**Finding the pressure at which InN (wurtzite) reaches a target volume per atom**

Using PBEsol in Quantum ESPRESSO, we search for the pressure at which the volume per atom of InN (wurtzite) equals 15.077 Å³ to within 0.020 Å³. Here the choice is limited: a run can be performed at 0, 1.5, 3 and 4.5 GPa, and at no other setting.

Our first run is made at 0 GPa and returns 15.396 Å³. So far the result is too high. Physics tells us that pressure lowers the volume per atom, and following that hint we move to 3 GPa, where the value comes out at 15.077 Å³. The result therefore lies close enough to the target of 15.077 Å³, and we stop after two runs.